Finding the biaxial strain in the (001) plane that gives Si5Ge7 (Cm) a chosen density

Here the biaxial strain in the (001) plane serves as the setting to be tuned. The goal is a density of 4.212 g/cm³ for Si5Ge7 (Cm), within 0.010 g/cm³, as calculated with PBEsol in GPAW 26.7.0. Runs could be carried out at -3.6, -2.4, -1.2 and 0 % and at no other setting.

The search begins at 0 %, which gives 4.141 g/cm³.

The last result was too low. The correction follows from the fact that stretching a crystal usually lowers its density. The next run was made at −2.4 %. This gave 4.279 g/cm³.

The last two runs suggest, by a linear estimate, a setting of about −1.2 %. The closest available one is −1.2 %. It gives 4.209 g/cm³.

The target was 4.212 g/cm³, and this result lies within the tolerance. The search therefore ends.

The complete set of runs is given below in the order of execution.

| strain (%) | density (g/cm³) |
|---|---|
| 0 | 4.141 |
| −2.4 | 4.279 |
| −1.2 | 4.209 |